**The maximum zone-centre phonon frequency without LO shift of crystals that contain copper and the search for a target value**

The task here is to find, among 11 crystals that contain copper, a crystal whose maximum zone-centre phonon frequency without LO shift is 153.6 cm⁻¹ within 8.0 cm⁻¹. Each candidate is calculated in turn with MACE-MPA-0 in MACE.

Before the search begins, the mean atomic mass is known for all candidates. The values are listed below.

```
candidate              mean atomic mass (u)
CuAgSn2 (Pmm2)                          102
AlNiCu (P3m1)                            50
ZnCu7 (P2/m)                             64
Co4CuPd (P4/mmm)                         68
In2CuSn3 (P6_3/mmc)                     108
CuAuSi4Sn4 (C2)                          85
Cu3Ag3Sn2 (R-3m)                         94
ZnCu3S4 (P3m1)                           48
Al2CuRu (P4/mmm)                         55
InCuO (Cmme)                             65
GaCuPt (half-Heusler)                   109
```

Earlier results for crystals that contain copper show that those with a higher mean atomic mass mostly have a lower maximum zone-centre phonon frequency without LO shift. We use this to guide the choice among the candidates.

1. Our first calculation is for Al2CuRu, and the result is 357.2 cm⁻¹.
2. Too high. Following the rule of thumb, we move to a higher mean atomic mass and calculate Cu3Ag3Sn2 (94 u), which gives 153.3 cm⁻¹.

Since the result falls within the tolerance, the search ends with this crystal.